This part searches for a value of the biaxial strain in the (0001) plane that brings the density of BP (wurtzite) to 2.969 g/cm³. Results within 0.010 g/cm³ count as a match. The method is PET-OMat-S+D3(BJ), and the program is UPET. The set of possible settings is -2, -1, 0, +1 and +2 %, and no others can be run.

A first run is made at -1 %. It gives 3.088 g/cm³. So far the result is too high. Since stretching a crystal usually lowers its density, the next setting should be 0 %. The run with 0 % gives 3.031 g/cm³. A straight line through the last two runs reaches the target at about +1.1 %. The nearest available setting is +1 %. It gives 2.974 g/cm³. The target of 2.969 g/cm³ is met within the tolerance. The search took three runs.

The following table gives each run in the order of calculation.

| strain (%) | density (g/cm³) |
|---|---|
| -1 | 3.088 |
| 0 | 3.031 |
| 1 | 2.974 |